Goal: find the pressure at which the density of Cs2AgBiBr6 (Fm-3m) reaches 5.89 g/cm³, within 0.03 g/cm³. We run LDA calculations in GPAW. The only settings we can calculate are 0, 1.5, 3 and 4.5 GPa.

At 0 GPa the calculation returns 5.30 g/cm³.

The current value is too low. Because pressure raises the density, the search continues with 3 GPa and gets 5.71 g/cm³.

Drawing a straight line through the last two points puts the target near 4.3 GPa. At 4.5 GPa, the nearest option, we obtain 5.88 g/cm³.

That lies close enough to 5.89 g/cm³, and the search ends after three runs.